## Determination of the biaxial strain in the (110) plane that gives ZnAl2Se4 (I-42m) a prescribed mean nearest-neighbour distance

Calculations with PBEsol+U in VASP 6.6.1 are used to find the biaxial strain in the (110) plane at which the mean nearest-neighbour distance of ZnAl2Se4 (I-42m) comes to 2.416 Å, allowing a deviation of 0.001 Å. Calculations can be performed only at the following settings: -2, -1, 0, +1 and +2 %.

Starting at +2 %, one obtains 2.426 Å. The value obtained so far is too high. Since stretching a crystal usually moves its atoms apart, the next run is made at 0 %, which gives 2.416 Å. This value lies within the tolerance, so no further runs are needed.